Runs with r2SCANh in VASP 6.6.1 are to find the biaxial strain in the (0001) plane at which the minimum direct gap of ScAlInN3 (P3m1) is 3.492 eV, within 0.008 eV. The input structures are PBEsol relaxed structures. Settings other than -1, -0.5, 0, +0.5 and +1 % cannot be run.

The first setting, 0 %, gives 3.467 eV. Below target, direction unknown. Second run at -0.5 %: 3.425 eV. By a linear estimate the target lies at about +0.30 %. Next run at +0.5 %, the nearest setting: 3.508 eV. No match. The target of 3.492 eV sits between the results for the adjacent settings 0 % and +0.5 %, both outside tolerance. +0.5 % is closest with 3.508 eV. A straight line between the two results meets the target at roughly +0.30 %.